### Ga3AlN4 (P3m1): band gap against biaxial strain in the (10-10) plane

The band gap of Ga3AlN4 (P3m1) should come to 2.232 eV, within 0.030 eV. Runs with PBE in GPAW search for the biaxial strain in the (10-10) plane that gives it. The geometries used here were relaxed with PBEsol beforehand. The only available settings are -2.4, -1.2, 0, +1.2 and +2.4 %.

The search starts at 0 %, which gives 2.462 eV. This is above the target. With a single run the direction is unclear, so +2.4 % is tried next: 2.026 eV.

From the last two runs, a straight line points to about +1.3 %. Running at the nearest setting, +1.2 %, gives 2.244 eV. The target, 2.232 eV, is reached within tolerance, so the search ends here after three runs.

The table lists every run from this page in the order it was made.

| strain (%) | band gap (eV) |
|---|---|
| 0 | 2.462 |
| 2.4 | 2.026 |
| 1.2 | 2.244 |